For ScAuGe (P6_3mc), we want to find the pressure at which the mean nearest-neighbour distance comes to 2.6308 Å, within 0.0040 Å. We answer this with calculations using PBE in CP2K 2026.2. To answer this, we work with a short list of settings: 0, 5, 10 and 15 GPa. No other settings can be used for the runs.

The search starts at 0 GPa, where the result is 2.6948 Å. At this point the result is too high. Here a basic fact helps us: pressure usually brings the atoms closer together. Following it, we choose 10 GPa for the next run and obtain 2.6311 Å. So the answer is 10 GPa, where the value is 2.6311 Å. We reached the target of 2.6308 Å in two runs.